The question is at which biaxial strain in the (001) plane the maximum zone-centre phonon frequency without LO shift of CdHgI2Br2 (P-4m2) reaches 167.7 cm⁻¹, within 0.9 cm⁻¹. I approached it with PBE+D3(BJ) calculations in VASP. Please keep in mind that only -3, -1.5, 0, +1.5 and +3 % can be computed. Intermediate settings are not accessible.

At +1.5 %, the calculation gives 164.8 cm⁻¹. This falls short of the target. To find out which direction raises it, a second run at -1.5 % was made, giving 173.0 cm⁻¹. Drawing a straight line through the two most recent points puts the target near +0.4 %, so the next run is at 0 %, the closest setting available, and it yields 167.9 cm⁻¹. This lies within the tolerance, so the search ends here.

Below is a summary of every run mentioned above, listed in the order in which it was made.

| strain (%) | max. phonon at Γ, no LO shift (cm⁻¹) |
|---|---|
| 1.5 | 164.8 |
| -1.5 | 173.0 |
| 0 | 167.9 |